For GaBN2 (R3m), I searched for the pressure that gives a minimum direct gap of 3.41 eV within 0.01 eV, using calculations with PBEsol in Quantum ESPRESSO. Only 0, 5, 10 and 20 GPa could be used as settings in my runs.

My first run, at 10 GPa, gave 3.48 eV.

With the value too high and only one point so far, I needed a second run to see the trend. At 0 GPa I got 3.32 eV.

A linear estimate from the last two runs put the target at about 5.6 GPa. I could not use that value exactly, so I ran 5 GPa instead and obtained 3.41 eV.

The result is within the tolerance, which ended the search after three runs.